Tuning the maximum zone-centre phonon frequency without LO shift of Si5C3 (P-43m) by biaxial strain in the (001) plane

The question is which biaxial strain in the (001) plane brings the maximum zone-centre phonon frequency without LO shift of Si5C3 (P-43m) to 714.7 cm⁻¹, with a tolerance of 3.0 cm⁻¹. It is answered with PET-OMat-S calculations in UPET. The available settings are limited to -3, -1.5, 0, +1.5 and +3 %.

A first run at 0 % yields 682.3 cm⁻¹.

The result lies below the target. With only one run the trend is unknown, so +1.5 % is tried next and gives 671.0 cm⁻¹.

Fitting a straight line to the last two results puts the target near -4.3 %. The run is made at -3 %, the nearest available setting, giving 715.9 cm⁻¹.

This run is within the tolerance. No further settings are tried.